The search concerns 16 oxygen-doped crystals that contain nitrogen. The aim is to find one with a substitution energy of -2.83 eV ± 0.10 eV, calculating the candidates one at a time with PBEsol in VASP 6.6.1. For each candidate, the change in volume per atom is already available from previous calculations.

| candidate | crystal structure | defect | change in volume (%) |
|---|---|---|---|
| Ti3Nb2N5 | C2/m | O-doped, cell of 30 atoms | 0.39 |
| Sc2InN3 | P-3m1 | O-doped, cell of 24 atoms | -0.10 |
| Nb2W3C2N3 | P3m1 | O-doped, cell of 40 atoms | -0.08 |
| ZrHfN2 | P4/mmm | O-doped, cell of 32 atoms | 0.15 |
| Ge3N4 | I-43d | O-doped, cell of 28 atoms | 1.78 |
| TaNbN | P4/nmm | O-doped, cell of 24 atoms | 0.26 |
| Sc3InN4 | Pmmm | O-doped, cell of 32 atoms | -0.19 |
| ScTaN2 | P6_3/mmc | O-doped, cell of 32 atoms | 0.13 |
| Si2GeN4 | Cc | O-doped, cell of 28 atoms | 1.21 |
| Sc5AlN6 | P2/m | O-doped, cell of 24 atoms | -0.34 |
| V2N | P-31m | O-doped, cell of 27 atoms | 0.19 |
| HfTiCN | P4mm | O-doped, cell of 32 atoms | 0.17 |
| WN | WC type | O-doped, cell of 36 atoms | 1.15 |
| YGa4InN6 | P3m1 | O-doped, cell of 36 atoms | 0.96 |
| HfMoN2 | P-6m2 | O-doped, cell of 36 atoms | 0.21 |
| Cr2N | P-31m | O-doped, cell of 27 atoms | 0.16 |

In earlier results for oxygen-doped crystals that contain nitrogen, the change in volume per atom and the substitution energy mostly rise together: a larger change in volume per atom comes with a higher substitution energy. The search uses this.

The search starts with O-doped Ge3N4, which gives -0.49 eV. To bring the value down, a candidate with a smaller change in volume per atom is taken: O-doped Ti3Nb2N5, at 0.39 %. The result is -1.48 eV. A value above the target calls for a smaller change in volume per atom. The choice is O-doped Sc5AlN6, whose change in volume per atom is -0.34 %, and its result is -3.05 eV. Joining the last two results by a straight line gives a change in volume per atom of about -0.24 % for the target. O-doped Sc3InN4, whose change in volume per atom is -0.19 %, is the nearest remaining choice and gives -2.87 eV. The search is complete. This crystal is the one that was looked for.